Calculations with PBE, performed in GPAW, are used to locate the strain along [0001] under uniaxial stress at which Lu (hcp) has a density of states near the Fermi level of 1.68 states/eV per atom, within 0.01 states/eV per atom. Calculations are available only at the following settings: -2.25, -1.5, -0.75 and 0 %.

A first calculation at -2.25 % yields 1.64 states/eV per atom. Since the first run already used an extreme setting and its result came out too low, there was no choice about the direction of the next step. That step was -1.5 %, with a result of 1.67 states/eV per atom. This meets the target within the tolerance, and two runs were needed in all.